Locating a target ionisation energy among films that contain indium

Which of 10 films that contain indium has an ionisation energy of 5.42 eV, within 0.05 eV? The ionisation energy is calculated with r2SCAN in VASP for one candidate at a time. The geometries come from an earlier relaxation with PBE.

For each candidate the band gap is already known from earlier work of this kind and appears in the table that follows.

| candidate | crystal structure | film | band gap (eV) |
|---|---|---|---|
| GaInAsN(11-20) | P3m1 | 3.7 Å | 1.63 |
| AlIn2Sb2As(11-20) | P3m1 | 6.7 Å | 0.60 |
| In5As2P3(11-20) | R3m | 8.6 Å | 1.34 |
| LiInTe2(110) | I-42d | 9.2 Å | 2.03 |
| In2S3(10-11) | R-3c | 8.2 Å | 1.82 |
| InAlN2(11-20) | P3m1 | 10.0 Å | 1.30 |
| AlIn2As3(100) | I-4m2 | 8.5 Å | 1.33 |
| AlInSbP(11-20) | P3m1 | 8.6 Å | 1.53 |
| Al2Ga2InSb5(11-20) | R3m | 4.5 Å | 1.40 |
| InAgS2(110) | I-42d | 4.2 Å | 2.33 |

The choice of candidates rests on earlier results for films that contain indium: in these, a larger band gap usually comes with a higher ionisation energy. AlInSbP(11-20) is taken first, with a result of 5.36 eV. This is too low, so a crystal with a larger band gap comes next: GaInAsN(11-20), with a band gap of 1.63 eV. It gives 5.39 eV. It is thus the crystal that was looked for.